# Locating a crystal with a chosen formation energy among crystals of four elements

Among 12 crystals of four elements, we seek one whose formation energy equals -2.296 eV/atom within 0.100 eV/atom. The formation energy is computed with PBEsol in VASP, for a single candidate per run.

The following table gives, for each candidate, the volume per atom as found in earlier calculations.

\begin{tabular}{lrr}
\hline
candidate & structure & volume per atom (Å³) \\
\hline
Ba2FeWO6 & Fm-3m & 13.040 \\
Ca2LaRuO6 & R-3 & 13.808 \\
GaInNiTe4 & I-4 & 28.828 \\
Sr2TaInO6 & P2\_1/c & 13.355 \\
AlGa4InP6 & Cm & 20.977 \\
Mg6ZnCdO8 & Cm & 12.374 \\
Al2GaIn2Sb5 & Imm2 & 31.154 \\
CdCu2WO4 & I4mm & 15.892 \\
MnAg2GeS4 & I-42m & 18.268 \\
Ba2CaMoO6 & Fm-3m & 14.629 \\
InCuSeS & P1 & 22.402 \\
ZrGe3Sn2O9 & Cmmm & 13.520 \\
\hline
\end{tabular}

Among crystals of four elements, a larger volume per atom mostly goes with a higher formation energy, as earlier results show. We use this to choose which candidate to calculate.

1. The first calculation, for GaInNiTe4, gives -0.166 eV/atom.
2. Too high. The next candidate should have a smaller volume per atom, so we take CdCu2WO4, whose volume per atom is 15.892 Å³. Result: -0.823 eV/atom.
3. The result is above the target. We therefore choose a candidate with a smaller volume per atom, namely Mg6ZnCdO8 (12.374 Å³), and obtain -2.333 eV/atom.

Hence this crystal is the one we set out to find, and the search ends.